# Thickness of a film with (100) faces and the net spin moment per atom of FeNi (P4/nmm)

At which thickness of a film with (100) faces does the net spin moment per atom of FeNi (P4/nmm) reach 1.917 μB, within 0.006 μB? r2SCAN calculations in VASP 6.6.1 answer this. Before these calculations, all structures had been relaxed with PBEsol. The answer is limited to the computed settings, which are 3.7, 4.9, 6.1 and 7.3 Å.

At 6.1 Å, the starting point, the result is 1.838 μB.

This is too low, and one run does not show which way to go, so a second run is made at 7.3 Å. It gives 1.802 μB.

The change moved away from the target. A run on the other side, at 4.9 Å, gives 1.856 μB.

The last step went the right way but not far enough, so 3.7 Å is next. It gives 1.921 μB.

This is within the tolerance of the target, and the search ends after four runs.